Selecting from crystals that contain calcium by elastic constant C12

Among 10 crystals that contain calcium, which one has an elastic constant C12 of 85 GPa (within 4 GPa)? We compute candidates singly with PBE in VASP 6.6.1.

Earlier calculations give the volume per atom of each candidate, as the following table lists.

```json
[
  {"candidate": "CaTi2SnO6 (P4/mmm)", "volume per atom (Å³)": 12.017},
  {"candidate": "CaLi (CsCl type)", "volume per atom (Å³)": 31.344},
  {"candidate": "CaCuO2 (P4/mmm)", "volume per atom (Å³)": 12.098},
  {"candidate": "Ca2FeH6 (Fm-3m)", "volume per atom (Å³)": 9.620},
  {"candidate": "NaCaLaBr6 (P312)", "volume per atom (Å³)": 34.750},
  {"candidate": "CaNbAsO6 (P312)", "volume per atom (Å³)": 12.920},
  {"candidate": "CaSnO3 (R-3)", "volume per atom (Å³)": 13.870},
  {"candidate": "CaTiO3 (cubic perovskite)", "volume per atom (Å³)": 11.733},
  {"candidate": "BaCaSn2O6 (P4/mmm)", "volume per atom (Å³)": 14.038},
  {"candidate": "K2Ca2AsP (P4mm)", "volume per atom (Å³)": 32.883}
]
```

Earlier results on crystals that contain calcium guide the search. In that group, crystals whose volume per atom is larger mostly have a lower elastic constant C12.

CaLi comes first. Its elastic constant C12 is 13 GPa. Since the value is too low, we choose BaCaSn2O6, with a smaller volume per atom of 14.038 Å³, and obtain 83 GPa. With this the target 85 GPa is reached, and this crystal is our answer. The search uses two runs.